Using Quantum ESPRESSO with PBE, I searched for the pressure at which the lattice parameter a of CoRh2O4 (spinel) comes to 8.52 Å, within 0.01 Å. Calculations were possible at 0, 2, 4 and 6 GPa, and at no other settings.

Starting at 0 GPa gives 8.56 Å. The value so far is too high. Since pressure usually shortens the lattice parameters, the next run goes to 4 GPa, which gives 8.50 Å. The last two runs, joined by a straight line, hit the target at roughly 2.7 GPa. 2 GPa is the nearest setting I can use, and it gives 8.53 Å. Good enough. The search ends here, after three runs in total.

All runs described above are collected in the table below, in run order.

| pressure (GPa) | a (Å) |
|---|---|
| 0 | 8.56 |
| 4 | 8.50 |
| 2 | 8.53 |